We go through 16 crystals of two elements one at a time, computing the minimum direct gap with HSE06 in Quantum ESPRESSO, until one lands within 0.20 eV of 7.74 eV. We take structures that were relaxed beforehand with r2SCAN, not with the method of these calculations.

The mean atomic mass is already known for every candidate:

```
candidate,mean atomic mass (u)
SiO2 (rutile),20.03
ZnO (rock salt),40.69
YN (P6_3/mmc),51.46
CaCl2 (Pbcn),36.99
CaO (rock salt),28.04
CsI (rock salt),129.91
HgP4 (P2_1/c),64.90
CaC2 (C2/c),21.37
BaS (rock salt),84.70
CsAu (CsCl type),164.94
ZrS2 (Pca2_1),51.78
CaCl2 (Pnnm),36.99
CdO (P4_2/mnm),64.20
BeS (zinc blende),20.54
ZrO2 (P4_2/nmc),41.07
SrS (rock salt),59.84
```

For crystals of two elements, earlier results link a higher mean atomic mass to a smaller minimum direct gap in most cases. That guides which candidate comes next. First candidate: CaO. Its minimum direct gap comes out at 5.68 eV. That is too low, so we move to a crystal with a lower mean atomic mass: SiO2, at 20.03 u. It gives 7.62 eV. That settles it. This crystal is the one sought, found after two runs.